The target is a minimum direct gap of 4.219 eV, with a tolerance of 0.040 eV. There are 10 crystals that contain chlorine to choose from. We calculate them one at a time, with WC in FLEUR. The crystal structures were relaxed before these calculations. This was done with another method, PBE.

The table below lists the mean atomic mass of every candidate. These values are already known.

```
candidate      structure  mean atomic mass (u)
Rb2Sr2I3Cl3         Pmmm                  83.3
LaClO             P4/nmm                  63.5
CaClF             P4/nmm                  31.5
K6CdCl8            Fm-3m                  42.0
AgCl         zinc blende                  71.7
Cs2ScAgCl6         Fm-3m                  63.1
Na4I3Cl            Pm-3m                  63.5
Na3I2Cl            P-3m1                  59.7
Li4I3Cl            Pm-3m                  55.5
K4I3Cl             Pm-3m                  71.6
```

For crystals that contain chlorine, a higher mean atomic mass mostly goes with a smaller minimum direct gap. Earlier results show this. It helps us pick the next candidate.

Let us begin with CaClF. Its minimum direct gap is 5.578 eV. This result is too high. So we pick a crystal with a higher mean atomic mass. We choose Li4I3Cl, whose mean atomic mass is 55.5 u. It gives 4.224 eV. That is a match. The crystal meets the target of 4.219 eV, and the search ends after two runs.